Which of 12 crystals that contain cadmium has a shear modulus of 19 GPa, within 1 GPa? The shear modulus is calculated with r2SCAN in the unnamed plane-wave code, one candidate at a time. For each candidate, the mean nearest-neighbour distance from earlier calculations is as follows:

```
candidate	structure	mean nearest-neighbour distance (Å)
Zn2CdO3	P6_3mc	1.993
CdAs2	I4_122	2.536
Cd2SnO4	Pbam	2.129
Mg2ZnCd2HgTe6	C2	2.750
BaNa2CdSb2	Pmc2_1	3.152
Zn3CdTe2Se2	Fmm2	2.546
CdHg4S5	I-4m2	2.560
AlCd2Cu5	I4/mmm	2.559
Ca3La3CdPb	R-3m	3.543
ZnCdSb4	F222	2.778
ZnCdCu2O4	P4/mmm	2.186
CdCu2SnTe4	Aem2	2.621
```

The choice draws on earlier results for crystals that contain cadmium: there, a larger mean nearest-neighbour distance usually comes with a lower shear modulus. The first run, on AlCd2Cu5, yields 45 GPa. A larger mean nearest-neighbour distance should lower the result, so Ca3La3CdPb (3.543 Å) follows and gives 19 GPa. This is the crystal the search was looking for.